Calculations with r2SCAN in the unnamed plane-wave code determine which share of As replaced by P brings the volume per atom of GaInAs2 (Amm2) to 22.912 Å³, within 0.100 Å³. The available settings are restricted to 0, 12.5, 62.5, 87.5 and 100 %.

At 62.5 %, the first calculation yields 23.836 Å³.
Too high. A second run at 87.5 % is needed to see which way the value moves. It gives 23.197 Å³.
A straight line through the two latest results gives about 99 %. The nearest setting that can be used is 100 %. It gives 22.873 Å³.
With this result inside the tolerance of the target, the search is complete.